**Selecting a crystal with a prescribed elastic constant C33 from crystals that contain oxygen**

To find an elastic constant C33 of 328.1 GPa within 7.0 GPa among 15 crystals that contain oxygen, the candidates are calculated one by one with MACE-MPA-0 in MACE. The following table reports the volume per atom of each candidate from earlier calculations.

```json
[
  {"candidate": "Mg2GeO4 (I-42d)", "volume per atom (Å³)": 12.601},
  {"candidate": "CsSe2O6 (Fd-3m)", "volume per atom (Å³)": 13.884},
  {"candidate": "ScGa3B4O12 (R32)", "volume per atom (Å³)": 9.641},
  {"candidate": "CdPdO2 (P4/mmm)", "volume per atom (Å³)": 12.635},
  {"candidate": "Mg3GaInO6 (R3m)", "volume per atom (Å³)": 12.202},
  {"candidate": "Ca4BiPO (I4mm)", "volume per atom (Å³)": 25.054},
  {"candidate": "LiAlSn2O6 (R3)", "volume per atom (Å³)": 10.930},
  {"candidate": "LaZn2SbO6 (R-3)", "volume per atom (Å³)": 13.980},
  {"candidate": "TiAl3O6 (R3)", "volume per atom (Å³)": 9.171},
  {"candidate": "Ba3ZrHf2O9 (P4/mmm)", "volume per atom (Å³)": 15.056},
  {"candidate": "Ba2LaNbCu2O8 (P4/mmm)", "volume per atom (Å³)": 14.099},
  {"candidate": "MgCdSn2O6 (R3)", "volume per atom (Å³)": 12.509},
  {"candidate": "Sc3InO6 (R-3)", "volume per atom (Å³)": 12.316},
  {"candidate": "PdGeO2 (P4/mmm)", "volume per atom (Å³)": 12.391},
  {"candidate": "NaLu2AgO4 (I-4m2)", "volume per atom (Å³)": 13.472}
]
```

Within crystals that contain oxygen, earlier results link a larger volume per atom to a smaller value of elastic constant C33 in most cases. The candidates are chosen accordingly. For Ba2LaNbCu2O8, the first candidate, the calculation gives 136.3 GPa. Too low a value calls for a smaller volume per atom, so TiAl3O6 (9.171 Å³) follows. It gives 327.0 GPa. With this result the search for a crystal matching 328.1 GPa is complete.